Of 11 crystals of space group Pmm2 that contain sulfur, the aim was to identify one with a volume per atom of 27.10 Å³, to within 0.40 Å³. The volume per atom was obtained with SevenNet-0 in SevenNet, candidate by candidate.

The following table lists the known mean atomic mass of each candidate.

```
candidate    mean atomic mass (u)
Cd8Te3Se3S2                  98.9
HgPbSeS                     129.7
K2Al2TeSO2                   40.5
ZnCdSeS                      72.2
Sn8Te3Se3S2                 102.1
CaS3                         34.1
Ge8Te3Se3S2                  79.1
Mg3Cd3SeS5                   54.1
Zn4TeSe2S                    72.4
K2In2TeSO2                   62.4
ZrHf3S8                      73.6
```

Previous results for crystals of space group Pmm2 that contain sulfur indicated that the mean atomic mass and the volume per atom mostly rose together, with a higher mean atomic mass usually meaning a larger volume per atom. This informed the selection.

Starting with Zn4TeSe2S, the volume per atom was found to be 24.11 Å³.

This was too low, so a crystal with a higher mean atomic mass was tried next: Cd8Te3Se3S2, with a mean atomic mass of 98.9 u. It gave 26.98 Å³.

It was thus the crystal the search had aimed at, and no further candidates were examined.